## Strain along [010] under uniaxial stress and the volume per atom of Cs2MnSnTe4 (Fddd)

We seek the strain along [010] under uniaxial stress for which the calculated volume per atom of Cs2MnSnTe4 (Fddd) equals 44.91 Å³ within 0.03 Å³. All runs use MACE-MPA-0 in MACE. The admissible settings are 0, +1.2, +2.4 and +3.6 %, and no values between them are computed.

We begin at +3.6 %, which yields 45.15 Å³.

Result so far: too high. Physical basis for the next step: stretching a crystal usually gives it more volume. Next setting: +2.4 %, giving 44.93 Å³.

This is within the tolerance, so the search ends.